### Finding the biaxial strain in the (0001) plane that gives NaScO2 (R-3m) a chosen electronic permittivity

The question here is which biaxial strain in the (0001) plane gives NaScO2 (R-3m) an electronic permittivity of 3.95, to within 0.01. Calculations with PBEsol, run in VASP, are used to answer it. We can perform runs at 0, +1.5, +3 and +4.5 %, but at no other settings.

We begin at 0 %, which yields 3.86. The starting setting was the most extreme one available, and the value it produced was too low. It follows that the answer must lie among the settings on one side only. The next step therefore takes +3 %, with the result 3.91. The last two runs, joined by a straight line, point to roughly +5.4 %. The closest setting that can be used is +4.5 %, and it yields 3.95. With this the target of 3.95 is met within the tolerance, and the search is complete.